**Setting the minimum direct gap of InTlB2O6 (R-3) through the biaxial strain in the (11-20) plane**

Calculations with PBEsol in GPAW are used to find at which biaxial strain in the (11-20) plane the minimum direct gap of InTlB2O6 (R-3) comes to 2.41 eV, within 0.01 eV. The available settings are -3, -2, -1 and 0 %. No other settings can be run.

The first run, at -1 %, gives 2.36 eV. The value is below the target. To find the direction, we run at 0 % and get 2.30 eV. Drawing a straight line through the last two results gives about -1.8 %. At -2 %, the nearest setting, the result is 2.41 eV. The target is met within the tolerance, and the search is complete.

The table below lists all runs in the order they were made.

```
strain (%)  minimum direct gap (eV)
-1                             2.36
0                              2.30
-2                             2.41
```